Objective: identify which of 12 crystals of space group P4/mmm has a longitudinal speed of sound of 4.1 km/s, within 0.2 km/s. The longitudinal speed of sound is calculated for one candidate at a time with LDA in VASP.

For guidance, the previously known mean atomic mass of each candidate is listed.

| candidate | mean atomic mass (u) |
|---|---|
| NiIrSi4 | 60.5 |
| BaScO2F | 46.7 |
| K2TaNbSe6 | 82.6 |
| MnFe | 55.4 |
| K2TaNbO6 | 44.8 |
| K2TaNbS6 | 54.4 |
| YScN2 | 40.5 |
| BaNbSO2 | 58.9 |
| Ba3ZrHf2O9 | 66.9 |
| BaCaHf2O6 | 63.0 |
| ZrTiN2 | 41.8 |
| Ba2SeS | 96.4 |

Among crystals of space group P4/mmm, a higher mean atomic mass has mostly gone with a lower longitudinal speed of sound in earlier results. The next candidate is chosen on this basis.

For NiIrSi4, the first crystal calculated, the longitudinal speed of sound comes out as 6.0 km/s.

Above target. Selecting a higher mean atomic mass: K2TaNbSe6, mean atomic mass 82.6 u, result 4.7 km/s.

Joining the last two results by a straight line gives a mean atomic mass of about 92.8 u for the target. The closest candidate left is Ba2SeS, at 96.4 u, which yields 4.1 km/s.

The value lies within the tolerance around the target of 4.1 km/s, so this crystal is the one sought.